Our aim is to tune the biaxial strain in the (001) plane until the maximum atomic spin moment of Ca2CrO4 (I4/mmm) equals 1.780 μB within 0.003 μB, with every step computed using PBE in GPAW 26.7.0. For this question we are restricted to runs at -1.5, 0, +1.5 and +3 %.

The search opens with a run at 0 %, and the result is 1.756 μB. So far the value is below the target. To learn which way to go, we make a second run at +1.5 %, and it returns 1.775 μB. The previous step moved toward the target without reaching it. We therefore continue to +3 %, where the result is 1.782 μB. That is within the tolerance around the target of 1.780 μB, which brings the search to an end. An interpolation between the runs places the setting for exactly 1.780 μB at about +2.57 %.